### A search over the biaxial strain in the (0001) plane for a target minimum optical phonon frequency of SiO2 (P3_221)

At which biaxial strain in the (0001) plane does SiO2 (P3_221) attain a minimum optical phonon frequency of 115.36 cm⁻¹ within 0.60 cm⁻¹? I address this question with PBEsol in VASP. For this question I was limited to -2, -1, 0 and +1 %.

My first run, at 0 %, gives 121.54 cm⁻¹. This is too high, and a single run does not show which direction to take, so I run a second calculation at −1 %. It gives 125.26 cm⁻¹.

From a linear estimate based on the last two runs, I expect the target near +1.7 %. I run the closest available setting, +1 %, and obtain 115.16 cm⁻¹. This matches the target of 115.36 cm⁻¹ within the tolerance, so I stopped the search after three runs.

For completeness, I list every run in the sequence in which it was carried out.

| strain (%) | min. optical phonon at Γ (cm⁻¹) |
|---|---|
| 0 | 121.54 |
| −1 | 125.26 |
| 1 | 115.16 |